The question was which of 10 crystals of three elements has a formation energy of −0.5300 eV/atom, within 0.1000 eV/atom. I calculated the formation energy one candidate at a time with r2SCAN in the unnamed plane-wave code.

For guidance I had the mean atomic mass of all candidates already, as in this table.

```
candidate  structure  mean atomic mass (u)
YAgO2       P6_3/mmc                    57
K4BrCl3         R-3m                    43
Mg3Zn2O5        C2/m                    28
Ta8BC3          P422                   125
BeCN2          I-42d                    12
Ga2InP3         Imm2                    58
TiTaCu        P4/nmm                    97
Zn2Ge2Pb      I4/mmm                    97
Hg5Te4Se         R3m                   159
ZnSiBi2        I-42d                   128
```

The guide here was a trend from earlier results for crystals of three elements, in which a higher mean atomic mass mostly comes with a higher formation energy.

I started with YAgO2, which gave −2.4913 eV/atom. To bring the value up, I chose Hg5Te4Se, with a higher mean atomic mass of 159 u, and it gave −0.1996 eV/atom. Drawing a straight line through the last two points suggests a mean atomic mass of roughly 144 u. The closest remaining candidate is ZnSiBi2, at 128 u, which gave 0.1967 eV/atom. Contrary to the rule of thumb, ZnSiBi2 ended up further from the target, so other things besides the mean atomic mass matter too. With the result too high, Zn2Ge2Pb came next because of its lower mean atomic mass (97 u). It gave 0.1487 eV/atom. Since the result was too high, I moved to a crystal with a lower mean atomic mass, Ga2InP3 (58 u), and got −0.4603 eV/atom. That puts it within the tolerance, so I stopped the search with this crystal.